Out of 13 crystals of four elements, which one has an effective electron mass of 0.41 mₑ within 0.01 mₑ? Candidates are calculated one at a time with PBE in the unnamed plane-wave code to answer this.

For each candidate, the band gap is known from previous calculations and is shown below.

```
candidate,band gap (eV)
Cs3KPt2C4 (P3m1),1.18
Ca2Zn3Te3Se2 (R3m),0.59
K2TaAsO6 (Fm-3m),1.69
YAlInN3 (Cm),1.96
Pb4Te2SeS (C2),0.60
Zn3Hg2PbSe6 (Cm),1.00
Zn3CdHgSe5 (Imm2),0.38
LiHf2BiO6 (P4/mmm),1.93
ZnAlGaSe4 (I-4),1.84
Mg3ZrSn2O9 (P-3m1),1.41
Ca4BiAsO (I4mm),1.09
ScAl2InO6 (R3),3.39
LaHf2CuO6 (P4/mmm),0.80
```

Among crystals of four elements, earlier results indicate that a larger band gap usually goes with a larger effective electron mass. That trend is used to guide the search.

1. First up is YAlInN3, with a result of 0.34 mₑ.
2. The value falls short, so the next choice is ScAl2InO6, whose band gap of 3.39 eV is larger. Its result is 0.41 mₑ.

This is the crystal we were looking for, so the search stops here.